**Controlling the volume per atom of WSeS (P-3m1) through the biaxial strain in the (0001) plane**

The aim was to find the biaxial strain in the (0001) plane at which the volume per atom of WSeS (P-3m1) reached 19.97 Å³ within 0.06 Å³. This was determined from PET-MAD-S 1.6+D3(BJ) calculations in UPET 0.3.1. The grid of settings comprised -2, -1, 0, +1 and +2 % only.

The search began at 0 %, where the value was 19.28 Å³. The run so far had given a value that was too low. The next setting, +2 %, was taken on the side indicated because stretching a crystal usually gives it more volume. It yielded 19.95 Å³. The value was within the tolerance, and the search was complete after two runs.